The task is to find the strain along [010] under uniaxial stress that brings the volume per atom of GaInN2 (Pmn2_1) to 13.666 Å³, within 0.010 Å³. Calculations with MACE-MPA-0 in MACE answer it. At present the workflow accepts just the settings -2, -1, 0, +1 and +2 %.

At -2 %, the first calculation yields 13.607 Å³.

The last run leaves the value too low. It is known that stretching a crystal usually gives it more volume. Accordingly, the next run takes -1 %, giving 13.667 Å³. The value is close enough to 13.666 Å³, so no further runs follow.